The mean nearest-neighbour distance of Na3BrCl2 (P-6m2) as a function of biaxial strain in the (0001) plane: locating a target value

The question is at which biaxial strain in the (0001) plane the mean nearest-neighbour distance of Na3BrCl2 (P-6m2) reaches 2.8292 Å, within 0.0040 Å. We answer it with PBEsol calculations in the unnamed plane-wave code. In this protocol, the allowed settings are fixed to -3, -1.5, 0, +1.5 and +3 %. Intermediate settings cannot be run.

The first run, at 0 %, gives 2.8482 Å.

Known from physics: stretching a crystal usually moves its atoms apart. With the current value too high, the search moves to -3 % and obtains 2.8098 Å.

A straight line through the last two runs reaches the target at about -1.5 %. The nearest available setting is -1.5 %, which gives 2.8286 Å.

Since this value is within the tolerance, we stop here, after three runs.